Among 11 crystals of space group Pmm2 that contain copper, I searched for one with a density within 0.300 g/cm³ of 7.909 g/cm³, calculating the candidates one at a time with PBEsol in VASP. Below, each candidate is listed with its known mean atomic mass.

<table>
<tr><th>candidate</th><th>mean atomic mass (u)</th></tr>
<tr><td>TlCuSeS</td><td>94.74</td></tr>
<tr><td>TiAlCu6</td><td>57.02</td></tr>
<tr><td>CoCuRu2</td><td>81.15</td></tr>
<tr><td>Co2NiCu</td><td>60.03</td></tr>
<tr><td>NiCu5Sn2</td><td>76.73</td></tr>
<tr><td>InCuSeS</td><td>72.35</td></tr>
<tr><td>Al6Co2NiCuAg2</td><td>51.48</td></tr>
<tr><td>InCu3Au3Sn</td><td>126.88</td></tr>
<tr><td>Ni3CuAg2Sn2</td><td>86.60</td></tr>
<tr><td>Cu5AgPtIr</td><td>101.61</td></tr>
<tr><td>CoCu2RhIr2</td><td>112.23</td></tr>
</table>

Among crystals of space group Pmm2 that contain copper, earlier results show that those with a higher mean atomic mass mostly have a higher density. I used this to guide the choice. A first run for Al6Co2NiCuAg2 gives 6.505 g/cm³. That is too low, so I turned next to a crystal with a higher mean atomic mass: Co2NiCu, whose mean atomic mass is 60.03 u. It gives 9.382 g/cm³. A straight line through the last two results puts the target at a mean atomic mass of about 55.65 u. Of the remaining candidates, TiAlCu6 comes nearest, at 57.02 u. It gives 7.754 g/cm³. This is the crystal sought, with a value that matches 7.909 g/cm³ within the tolerance.